We look for the share of O replaced by Se that brings the lattice parameter b of Ta2O5 (Cmmm) to 13.1864 Å, allowing a tolerance of 0.0300 Å. The calculations use HSE06 in the unnamed plane-wave code. Since calculations could be done at 0, 2, 3.33 and 5 % only, the question must be answered among these values.

We begin at 0 % and obtain 13.0196 Å.

Starting from the end of the range gave a value that was too low. That leaves settings on one side only. With 2 % the result is 13.1701 Å.

Since this is within the tolerance of the target value, the search is complete after two runs.